The question was which of 11 molybdenum vacancies in crystals that contain sulfur had a defect formation energy of 5.23 eV, within 0.06 eV. The defect formation energy was calculated for one candidate at a time with PBE+D3(BJ) in GPAW.

Earlier calculations had given the outward shift of the neighbours for each candidate, listed in the table below.

```
candidate   crystal structure                                                                defect  mean outward shift of neighbours (Å)
Mo2Se3S                  P3m1                           Mo vacancy (next to 6 Se), cell of 23 atoms                                  −0.1
TaMoS4                  P-6m2                                          Mo vacancy, cell of 23 atoms                                   0.0
TaWMo2S8                 Pmm2                            Mo vacancy (site 2 of 2), cell of 23 atoms                                   0.0
NbWMo2S8                 P3m1                            Mo vacancy (site 2 of 2), cell of 35 atoms                                   0.1
Ta2Mo2Se7S               P3m1                            Mo vacancy (site 2 of 2), cell of 35 atoms                                   0.0
WMoTeS3                  P3m1                                          Mo vacancy, cell of 23 atoms                                   0.0
Mo2SeS3                  P3m1                   Mo vacancy (next to 3 S and 3 Se), cell of 23 atoms                                  −0.1
TaMoSeS3                 P3m1                                          Mo vacancy, cell of 23 atoms                                   0.0
W2Mo2Se3S5               P3m1                            Mo vacancy (site 1 of 2), cell of 35 atoms                                   0.1
WMoS4                   P-6m2  Mo vacancy, +3% biaxial strain in the (0001) plane, cell of 23 atoms                                   0.0
NbMoS4                  P-3m1                                          Mo vacancy, cell of 35 atoms                                   0.0
```

Earlier results for molybdenum vacancies in crystals that contain sulfur showed that those with a larger outward shift of the neighbours mostly had a higher defect formation energy, and this guided the choice of candidates. The search began with the Mo vacancy in TaWMo2S8, which gave 6.94 eV. Since the value exceeded the target, the next candidate was the Mo vacancy in Mo2Se3S, with a smaller outward shift of the neighbours of −0.1 Å. Its result was 5.21 eV. With this result the crystal sought was found, and no further candidates were calculated.